### Searching crystals that contain indium for one with the wanted band gap

The question was which of these 10 crystals that contain indium reaches a band gap of 0.73 eV, give or take 0.07 eV. I worked through them one by one with r2SCAN in VASP.

Here is the formation energy for each candidate, taken from earlier calculations:

| candidate | formation energy (eV/atom) |
|---|---|
| InGeSnSb3Te8 (Pm) | −0.065 |
| ScIn3C3 (P-6m2) | 0.855 |
| Zn4AlInO7 (P6_3/mmc) | −2.021 |
| NaIn2AgSe4 (Pc) | −0.758 |
| AlGaIn2As4 (P-42m) | −0.449 |
| GaInAg2Se4 (I-4) | −0.536 |
| InPS4 (I-4) | −0.514 |
| InBN2 (P3m1) | 0.035 |
| AlIn2SbN2 (Imm2) | −0.130 |
| InBSbAs (Pmm2) | 0.243 |

From what we already know about crystals that contain indium, a smaller band gap usually comes with a higher formation energy. That guided the next pick.

1. I started with NaIn2AgSe4, whose band gap came out at 0.91 eV.
2. The result exceeded the target, and a candidate with a higher formation energy was chosen, InPS4 at −0.514 eV/atom. This gave 2.89 eV.
3. This didn't follow the rule: InPS4 took me further from the target. Evidently formation energy doesn't decide everything, so I continued. Since the value lies above the target, we take ScIn3C3, whose formation energy is higher at 0.855 eV/atom. Its result is 0.00 eV.
4. The last two points, on a straight line, suggest a formation energy of about 0.509 eV/atom. Among those left, InBSbAs is nearest with 0.243 eV/atom. It came out at 0.00 eV.
5. Too low. Next I took AlGaIn2As4, whose formation energy is lower (−0.449 eV/atom), and got 0.74 eV.

That makes this the crystal I was after, matching 0.73 eV closely enough.